Goal: the pressure where B2PN (Amm2)'s density comes to 2.42 g/cm³, within 0.01 g/cm³. Calculations are done with GFN1-xTB in tblite 0.8.0. The available settings are 0, 1, 2 and 3 GPa, and no others.

The calculation at 0 GPa comes first. It gives 2.27 g/cm³. The value so far is too low. We know that pressure raises the density. So the next setting is 2 GPa. It gives 2.42 g/cm³. This meets the target 2.42 g/cm³. No further runs are needed.